This search asks which of 15 crystals that contain caesium has a minimum direct gap of 3.8 eV, within 0.2 eV. We calculate the minimum direct gap with LDA in VASP, one candidate at a time. Earlier calculations supply these values of the volume per atom for the candidates:

```
candidate,structure,volume per atom (Å³)
Cs2ZrI5Br,I4mm,38.7
CsAsF6,R-3,15.1
Cs2TlBiF6,Fm-3m,21.7
Cs2ZnS2,Ibam,29.6
CsPb2Cl5,I4/mcm,27.5
Cs2SnPbI6,Pmc2_1,40.8
CsPbCl3,Pnma,30.2
Cs2SnF6,P-3m1,17.4
CsYTe2,R-3m,36.6
Cs2TeCl6,Fm-3m,28.5
CsTlCl3,Fm-3m,31.6
CsPbBr3,cubic perovskite,38.8
Cs2LiLuCl6,R-3m,25.9
CsPbBr2F,P4/mmm,32.3
Cs2TaNbO6,P4/mmm,13.5
```

The search draws on a trend from earlier results: crystals that contain caesium with a larger volume per atom mostly have a smaller minimum direct gap. The search begins with Cs2TeCl6, which gives 2.6 eV. Too low, so we choose Cs2LiLuCl6, whose volume per atom is smaller at 25.9 Å³. Its result is 5.0 eV. From a straight line through the last two points, the target lies at a volume per atom near 27.2 Å³. The nearest remaining crystal, CsPb2Cl5 at 27.5 Å³, returns 3.8 eV. This is the crystal the search looks for, so the search stops.